## Target density for In2Te3 (R-3m) through adjustment of the strain along [0001] under uniaxial stress

This section describes a search: at which strain along [0001] under uniaxial stress does the density of In2Te3 (R-3m) come to 6.28 g/cm³, within 0.01 g/cm³? The calculations were done with rVV10, using the unnamed plane-wave code. Keep in mind that calculations can be run only at -2.4, -1.2, 0, +1.2 and +2.4 %, so the answer has to be one of these settings.

We start at +2.4 % and obtain 6.24 g/cm³. The result so far is too low, and stretching a crystal usually lowers its density. On that basis the search continues with +1.2 %, which returns 6.28 g/cm³. The result lies within the tolerance, which completes the search after two runs.